To find a crystal among 11 crystals of space group P2/m with a formation energy of -0.2571 eV/atom (within 0.0600 eV/atom), candidates were calculated one after another at the PBEsol level using VASP.

For every candidate, the mean atomic mass was available beforehand and is given below.

\begin{tabular}{lr}
\hline
candidate & mean atomic mass (u) \\
\hline
Zr3SiO8 & 36 \\
ZrTi2WN4 & 53 \\
Cu5Pt & 85 \\
NiSbSe4 & 83 \\
Li4YNbN4 & 27 \\
Ti5Si3Ge2 & 47 \\
Al7Co5Pt2 & 62 \\
TaW2Mo & 161 \\
Al7Co3Ni2Pt2 & 62 \\
Y6ScInN8 & 50 \\
TaSbS5 & 66 \\
\hline
\end{tabular}

Among crystals of space group P2/m, a higher mean atomic mass has mostly gone with a higher formation energy in earlier results, and the choice of candidates is guided by this.

A first calculation for Al7Co5Pt2 gives -0.7069 eV/atom. The value lies below the target, and the next candidate, NiSbSe4, has a higher mean atomic mass of 83 u. It yields -0.2012 eV/atom. The search therefore ends with this crystal, which is the one that was sought.